Finding a crystal with a given maximum zone-centre phonon frequency without LO shift among crystals of three elements

The search covers 12 crystals of three elements. The goal is a maximum zone-centre phonon frequency without LO shift within 20.0 cm⁻¹ of 648.3 cm⁻¹, computed with PET-OMat-S in UPET 0.3.1 for one candidate after another.

The volume per atom of every candidate is known from earlier calculations and listed below.

| candidate | volume per atom (Å³) |
|---|---|
| Mn2Fe2N (Cmmm) | 10.35 |
| BaPtS3 (P6_3/mmc) | 24.47 |
| TaNb2C3 (Immm) | 11.37 |
| Li2CuPb (F-43m) | 16.79 |
| Co3Pd3Pt2 (P4mm) | 13.86 |
| K2CdCl4 (I4/mmm) | 31.41 |
| MoS2O9 (Cmmm) | 11.72 |
| NiPdSi2 (Pmn2_1) | 13.63 |
| InAuPd2 (P4_2/mmc) | 17.25 |
| HfPdBi (I4mm) | 22.13 |
| LuInCo2 (Pmma) | 17.25 |
| GdGa8Ru4 (I4/mmm) | 16.27 |

The choice follows a trend from earlier results for crystals of three elements: where the volume per atom is larger, the maximum zone-centre phonon frequency without LO shift is mostly lower. We begin with GdGa8Ru4. Its maximum zone-centre phonon frequency without LO shift comes out as 267.7 cm⁻¹. The value is too low. Moving to a smaller volume per atom, we take Mn2Fe2N, whose volume per atom is 10.35 Å³, and obtain 642.8 cm⁻¹. After two runs, Mn2Fe2N reaches 642.8 cm⁻¹, close enough to 648.3 cm⁻¹.